The question here is which pressure brings the lattice parameter a of Y2ScAlN4 (P2/m) to 5.633 Å within 0.003 Å, and we address it with r2SCAN in VASP. Runs were possible at 0, 2, 4 and 6 GPa and at no other settings, which limits the question to these points.

We begin at 0 GPa, which yields 5.656 Å. The value so far was too high. Because pressure usually shortens the lattice parameters, the next run used 2 GPa, which gave 5.635 Å. The result falls within the tolerance, which ends the search after two runs.